Question: which of 13 crystals that contain sodium has a band gap of 1.67 eV, within 0.20 eV? The band gap is calculated for one candidate at a time with WC in FLEUR MaX-R8.1. Prior to the calculations, each structure was relaxed with PBE.

The mean atomic mass of every candidate is already known and is listed below.

```
candidate,structure,mean atomic mass (u)
Na4Tl3Hg,P-4m2,113.21
Na3I2Cl,P-3m1,59.70
NaBiF4,R-3m,51.33
NaLuO2,I4_1/amd,57.49
Na2TaNbO6,Fm-3m,41.58
KNaAu2,P4/mmm,114.01
NaLiSeS,P3m1,35.24
NaLiHg2Te2,P-3m1,114.38
Na2Te,Pnma,57.86
Na3Li2Cl5,C2/m,26.01
Na2CuBr2Cl,P3m1,50.80
NaLaTeSe,R3m,92.12
NaNbO3,R3m,32.78
```

Within crystals that contain sodium, the mean atomic mass and the band gap have tended to move in opposite directions: those with a higher mean atomic mass mostly have a smaller band gap. This informs the choice. Run 1: NaLuO2, with 3.73 eV. The value is above target. A higher mean atomic mass should help, so NaLaTeSe (mean atomic mass 92.12 u) was run next and gives 1.66 eV. At 1.66 eV, NaLaTeSe satisfies the target in two runs.